In this example we ask at which pressure the lattice parameter a of BaZrCuO4 (I4mm) reaches 3.752 Å, within 0.004 Å. We answer the question with calculations using PBEsol in Quantum ESPRESSO. Only the settings 0, 2, 4 and 8 GPa are available for the calculations.

The first run, at 0 GPa, gives 3.791 Å. Our result is too high, and we use what is known to decide the next step. As pressure usually shortens the lattice parameters, the appropriate setting is 2 GPa. With it we obtain 3.778 Å.

We are still short of the target, although the direction is right. We therefore proceed to 4 GPa and find 3.765 Å. The direction was correct, but the target has not yet been reached. Continuing to 8 GPa, we obtain 3.743 Å. No available setting gives a result within the tolerance. The neighbouring settings 4 GPa and 8 GPa give results on either side of the target of 3.752 Å, yet both miss it. Of these, 8 GPa comes closest, with 3.743 Å. Interpolating linearly between them, we would expect the target at about 6.4 GPa.